Finding the biaxial strain in the (001) plane that gives HfTiO4 (Pnc2) the wanted in-plane stress

Goal: the biaxial strain in the (001) plane that brings the in-plane stress of HfTiO4 (Pnc2) to 7.7 GPa, within 0.8 GPa. Each run is a calculation with PBE in GPAW 26.7.0. The setup allows runs at -2.4, -1.2, +1.2 and +2.4 %, with no settings in between or beyond these.

The run at +1.2 % comes out at 4.0 GPa.

The value so far is too low. Since more stretching needs more tensile stress, the next run moves to +2.4 %, which gives 7.9 GPa. The result is within the tolerance, so no further runs are needed. The search took two runs in total.